### Finding a prescribed mean nearest-neighbour distance within crystals that contain niobium

Among 10 crystals that contain niobium, we seek one with a mean nearest-neighbour distance of 1.9308 Å (within 0.0300 Å). Candidates are calculated singly, with PBE in GPAW 26.7.0, until one meets this.

The candidates, with their known mean atomic mass, are listed in the following table.

| candidate | structure | mean atomic mass (u) |
|---|---|---|
| NbIr3 | Cu3Au type | 167.39 |
| NbAlCoNi | Pmmm | 59.38 |
| LaYNb2O8 | I-4 | 45.13 |
| Ta3Nb2Ru3 | R-3m | 128.98 |
| TiNb2MoN4 | P-3m1 | 48.21 |
| NbPb2BiO6 | P4/mmm | 81.23 |
| Ta3Nb3C4 | P3m1 | 86.96 |
| NbVN2 | P3m1 | 42.97 |
| Nb2InC | P6_3/mmc | 78.16 |
| Ta2NbSi2C5 | Imm2 | 57.10 |

Earlier results for crystals that contain niobium show that those with a higher mean atomic mass mostly have a larger mean nearest-neighbour distance. This guides the choice of the next candidate. We start with Ta3Nb3C4. Its mean nearest-neighbour distance is 2.1970 Å. That is too high, so the next candidate is a crystal with a lower mean atomic mass: TiNb2MoN4, whose mean atomic mass is 48.21 u. It gives 2.1824 Å. Since the value exceeds the target, the next candidate should have a lower mean atomic mass. This is NbVN2, at 42.97 u, which yields 1.9133 Å. The result fits the target, so this is the crystal in question. In all, three runs were made.